A crystal with a transverse speed of sound of 2.70 km/s within 0.05 km/s is sought among 9 crystals that contain phosphorus. The calculations, performed one candidate at a time, employ PBEsol in the unnamed code.

For each candidate, the volume per atom has been determined in earlier calculations. These values are collected below.

| candidate | volume per atom (Å³) |
|---|---|
| AlGa5As3P2N (Pm) | 19.69 |
| Al2B4Sb2AsP3 (Cm) | 16.94 |
| Ga6Sb3AsP2 (Pmm2) | 24.53 |
| Ca3GeP (Pm-3m) | 30.10 |
| In5AsP4 (I-4) | 25.91 |
| Y2TaP3O (Immm) | 19.29 |
| In2AsP (Pm) | 26.75 |
| Mo6As5P (P-62m) | 15.52 |
| Al2In2As3P (Pm) | 24.61 |

For crystals that contain phosphorus, prior data suggest that the volume per atom and the transverse speed of sound move in opposite directions: a larger volume per atom mostly coincides with a lower transverse speed of sound. This relation is used to guide the search.

For the first candidate, Mo6As5P, the calculation yields 3.68 km/s. With the result too high, Al2In2As3P is selected for its larger volume per atom (24.61 Å³). Its calculated value is 2.73 km/s. This identifies the crystal sought, and no further candidates need to be examined.